## Pressure needed to reach a target band gap in SrCaSi (Pnma)

Using PBE in the unnamed code, we determine at which pressure the band gap of SrCaSi (Pnma) comes to 0.32 eV, within 0.01 eV. The runs were limited to 0, 2, 4 and 8 GPa, and any answer has to be chosen from among these settings.

At 0 GPa, the starting point, the result is 0.44 eV. The search began at one boundary of the settings, where the value proved too high. Moving to the only side left, it tries 2 GPa and finds 0.38 eV. The last two results, joined by a straight line, reach the target at about 4.0 GPa. Taking the nearest available setting, 4 GPa, gives 0.32 eV. At 4 GPa the result, 0.32 eV, lies close enough to 0.32 eV, and the search ends after three runs.

All runs discussed so far are collected in the following table, in the order they were made.

| pressure (GPa) | band gap (eV) |
|---|---|
| 0 | 0.44 |
| 2 | 0.38 |
| 4 | 0.32 |